A target band gap among crystals of three elements

Among 11 crystals of three elements, one with a band gap of 0.969 eV is sought, within 0.200 eV. The band gap comes from HSE06@PBE runs in GPAW 26.7.0, one candidate after the other. The crystal structures were relaxed beforehand with PBE. Each candidate's mean atomic mass, known beforehand, is given below.

| candidate | structure | mean atomic mass (u) |
|---|---|---|
| GaAl3N4 | P3m1 | 25.84 |
| GaP3O9 | Cc | 23.59 |
| Al4As3P | I-42m | 45.46 |
| BaSrO2 | P4/mmm | 64.24 |
| MgSiO3 | R3c | 20.08 |
| LiNbO3 | R3c | 29.57 |
| Zr2TeO3 | Pmm2 | 59.67 |
| NaAlO2 | Pna2_1 | 20.49 |
| CaBe2As2 | P-3m1 | 41.59 |
| ZrGeO4 | P2_12_12 | 37.98 |
| Al6SbP5 | Pmm2 | 36.54 |

For crystals of three elements, earlier results link a higher mean atomic mass to a smaller band gap in most cases, which helps pick the next candidate.

GaAl3N4 comes first. Its band gap is 4.508 eV. Since the value is too high, Al4As3P is tried next for its higher mean atomic mass of 45.46 u. It gives 2.045 eV. Too high. Next comes Zr2TeO3, with a higher mean atomic mass of 59.67 u. Result: 1.107 eV. This crystal meets the target of 0.969 eV, and the search ends after three runs.